Looking for the strain along [0001] under uniaxial stress that puts the volume per atom of In6SbAs5 (P3m1) at 28.991 Å³ to within 0.020 Å³, using PET-MAD-S 1.6+D3(BJ) calculations in UPET. The available settings are limited to -3, -2, -1 and 0 %, and the answer must be sought among these.

First run at -2 %: 28.691 Å³. The value so far is too low. Since stretching a crystal usually gives it more volume, the next run uses 0 %, which gives 28.985 Å³. 0 % does it, with 28.985 Å³. That is two runs in total.